Choosing from crystals of space group Pmmm by Debye temperature

The target is a Debye temperature of 405.8 K, within 20.0 K, among 13 crystals of space group Pmmm. Each candidate's Debye temperature is calculated in turn with r2SCAN in VASP 6.6.1. Below is the volume per atom of each candidate, taken from earlier calculations.

| candidate | volume per atom (Å³) |
|---|---|
| Ta3AgPtW3 | 16.7 |
| VPdPt | 14.3 |
| GeSnO4 | 10.8 |
| AlNiCuIr | 12.3 |
| SnSiO4 | 10.1 |
| Sn4TeSe2S | 27.6 |
| SiGeSn2O8 | 10.4 |
| Pb4Te3Se | 33.6 |
| Pb4SeS3 | 27.4 |
| AgPtW3Mo3 | 15.7 |
| Pb4TeSe2S | 29.9 |
| Si3SnO8 | 8.9 |
| Zr2CN | 12.6 |

Earlier results for crystals of space group Pmmm point to a rule that holds for most of them: a larger volume per atom goes with a lower Debye temperature. The candidates were picked on that basis.

The first candidate is Pb4SeS3, with a Debye temperature of 222.7 K. The result is below the target, so I took Ta3AgPtW3, with a smaller volume per atom of 16.7 Å³. It gives 275.2 K. Below the target. AlNiCuIr has a smaller volume per atom, 12.3 Å³, and gives 399.5 K. That meets the target of 405.8 K, and the search stops after three runs.